The pressure at which the volume per atom of KI (rock salt) reaches 34.609 Å³, within 0.600 Å³, was sought by calculations at the SCAN level with VASP. Calculations can be performed only at the following settings: 0, 2, 4, 6 and 8 GPa.

The search was started at 0 GPa. The result was 43.967 Å³.

So far the result is too high. It is known that pressure lowers the volume per atom. Accordingly, 2 GPa is chosen as the next setting, and 39.255 Å³ is obtained.

A linear estimate from the two most recent runs gives about 4.0 GPa. Since 4 GPa is the nearest available setting, it was used. The result was 36.372 Å³.

The last two results, joined by a straight line, place the target at about 5.2 GPa. At 6 GPa, the nearest setting available, 34.316 Å³ was obtained.

The tolerance is met, and the search is concluded with four runs in total.